Finding the biaxial strain in the (0001) plane that gives ZrTaSi2 (R-3m) a chosen volume per atom

The question here is at which biaxial strain in the (0001) plane the volume per atom of ZrTaSi2 (R-3m) reaches 17.60 Å³, to within 0.03 Å³. We answer it with MACE-MPA-0 calculations in MACE 0.3.16. The available settings are -2, -1, 0, +1 and +2 %. Any answer therefore has to be one of these values.

We begin at 0 % and obtain 17.93 Å³.
The result so far is too high. Since stretching a crystal usually gives it more volume, the next setting should lie on the side that corrects this, so we ran -2 %, which gave 17.59 Å³.
The value is within the tolerance, which completes the search after two runs.